To find which of 13 films with (11-20) faces has an ionisation energy within 0.06 eV of 4.60 eV, I calculated the candidates in turn with r2SCAN, using GPAW. Before these calculations I had relaxed the crystal structures with PBE. For each candidate, the band gap is known from calculations done before:

```
candidate         crystal structure                     film  band gap (eV)
Li2ZnCdP2(11-20)                R3m                    8.4 Å          1.449
AlGaSbP(11-20)                 P3m1                    8.3 Å          1.471
GaIn2As2P(11-20)               P3m1                    6.3 Å          0.817
LiBC(11-20)                P6_3/mmc                    6.9 Å          1.310
CdGe2Te3(11-20)                   –  13 Å, Cd at the surface          0.641
Li2Zn2AsP(11-20)                R3m                    6.2 Å          1.022
Al2GaAsP2(11-20)               P3m1                    3.9 Å          2.369
MgCdTe2(11-20)                 P3m1                    9.3 Å          2.453
GaInAsP(11-20)                  R3m                    8.3 Å          1.552
BaCd2TeC(11-20)                P3m1                    4.4 Å          0.809
GaInP2(11-20)                  P3m1                    8.1 Å          1.963
AlGaB2N4(11-20)                P3m1                    7.2 Å          2.431
ScH2Cl(11-20)                P6/mmm                    7.1 Å          1.506
```

The choice was guided by earlier results on films with (11-20) faces: those with a larger band gap mostly also have a higher ionisation energy.

The first candidate was AlGaB2N4(11-20). Its ionisation energy is 5.25 eV. That was too high. I tried GaInP2(11-20) next, with a band gap of 1.963 eV, which is smaller, and found 5.67 eV. The result for GaInP2(11-20) moved away from the target, against the rule of thumb, so the band gap clearly isn't all that counts. I carried on with the search. To bring the value down, Li2Zn2AsP(11-20) is chosen (band gap 1.022 eV, smaller). Result: 4.40 eV. From a linear estimate based on the last two results, the target should be near a band gap of 1.170 eV. The closest remaining candidate is LiBC(11-20), at 1.310 eV, which gave 4.60 eV. That makes this the crystal I was after, matching 4.60 eV closely enough.